On the biaxial strain in the (11-20) plane required for a given density of Mg4Ta2O9 (P-3c1)

This section seeks the biaxial strain in the (11-20) plane that brings the density of Mg4Ta2O9 (P-3c1) to 6.31 g/cm³ within 0.02 g/cm³, using a series of PBEsol calculations in VASP. The set of settings at which calculations were possible is limited to -2.4, -1.2, 0, +1.2 and +2.4 %.

At 0 %, the initial run yields 6.20 g/cm³. The value obtained so far is too low. Since stretching a crystal usually lowers its density, the next run uses -2.4 %, which gives 6.40 g/cm³. Drawing a straight line through the two most recent results suggests about -1.3 %. The run is therefore made at -1.2 %, the nearest available setting, and yields 6.30 g/cm³. With this result inside the tolerance, the search is complete after three runs.